### Finding a crystal with the wanted surface energy among films that contain indium

Goal: find which of 14 films that contain indium comes to a surface energy of 1.53 J/m², within 0.06 J/m². I ran PBE in VASP, one candidate after another. Earlier calculations already give the mean nearest-neighbour distance for all candidates. Here they are:

```
candidate         crystal structure    film  mean nearest-neighbour distance (Å)
SrIn2Pt(001)                   Cmcm   4.0 Å                                2.875
InAg2(11-20)                   R-3m   4.7 Å                                2.852
Ga2InN3(100)                 Cmc2_1  10.0 Å                                1.954
In5As4P(100)                  I-4m2   4.3 Å                                2.596
AlIn2N3(100)                 Cmc2_1   5.1 Å                                1.982
InAgS2(11-20)                  R-3m   3.8 Å                                2.370
InSb3Te4Se2(010)                 Cm   4.2 Å                                2.685
InAlN2(110)                   I-42d   5.0 Å                                1.900
GaInSb2(11-20)                  R3m   4.5 Å                                2.701
InGaZnO4(11-20)                 R3m   6.7 Å                                1.961
NaInF4(11-20)                  R-3m   3.9 Å                                2.114
GaInPt(110)            half-Heusler   6.6 Å                                2.656
InP(10-10)                 wurtzite   7.3 Å                                2.522
Sc3In2N5(010)                  Immm   4.6 Å                                2.197
```

The choice follows a trend seen earlier among films that contain indium, where a larger mean nearest-neighbour distance mostly goes with a lower surface energy.

1. For In5As4P(100), the first one I calculated, the surface energy is 0.38 J/m².
2. Since the result is below the target, I picked InAlN2(110), with a smaller mean nearest-neighbour distance of 1.900 Å. Its result is 1.75 J/m².
3. From a linear estimate over the last two runs, the mean nearest-neighbour distance should be about 2.012 Å. The closest remaining candidate is AlIn2N3(100) at 1.982 Å, which gives 1.50 J/m².

That is close enough to 1.53 J/m², so the search ends with this crystal.